The search looks among 11 crystals that contain sulfur for one with a minimum direct gap of 0.820 eV, within 0.070 eV. Candidates are calculated one by one with r2SCAN in Quantum ESPRESSO. Before these calculations, all structures had been relaxed with PBEsol.

Known values of the mean atomic mass for all candidates are given below.

| candidate | mean atomic mass (u) |
|---|---|
| ZnS (zinc blende) | 48.7 |
| ZrS2 (P4_2/nmc) | 51.8 |
| ZnHgS2 (P2) | 82.5 |
| CsCuS2 (Cmcm) | 65.1 |
| ZrS2 (Pca2_1) | 51.8 |
| LiAlS2 (P3m1) | 24.5 |
| Na3AgS2 (Ibam) | 40.2 |
| CsNaS (P4/nmm) | 62.7 |
| Na3LiS4 (P-6m2) | 25.5 |
| CdS (P3m1) | 72.2 |
| MgBeHgS3 (P3m1) | 55.0 |

Earlier results for crystals that contain sulfur show that those with a higher mean atomic mass mostly have a smaller minimum direct gap. This trend guided the choice of candidates.

The search starts with LiAlS2, which gives 2.162 eV. With the value too high, the next candidate is MgBeHgS3, with a higher mean atomic mass (55.0 u). It yields 1.617 eV. Since the value is above the target, CdS is chosen for its higher mean atomic mass of 72.2 u. Its result is 1.450 eV. This is too high, so a crystal with a higher mean atomic mass is next: ZnHgS2, at 82.5 u. It gives 0.866 eV. The search ends with ZnHgS2: its value of 0.866 eV meets the target after four runs.